Calculations with PET-OMAD-S in UPET are used to find the pressure that brings the mean nearest-neighbour distance of ZnIn2SnO6 (P-6m2) to 2.0369 Å, within 0.0009 Å. Calculations are available only at the following settings: 0, 1.5, 3 and 4.5 GPa.

Starting at 3 GPa, the value comes out as 2.0243 Å.

The value so far is too low. Since pressure usually brings the atoms closer together, the next run uses 1.5 GPa, which gives 2.0306 Å.

Drawing a straight line through the last two results puts the target near 0.0 GPa. At 0 GPa, the nearest setting, the value is 2.0373 Å.

This is within the tolerance, which ends the search after three runs.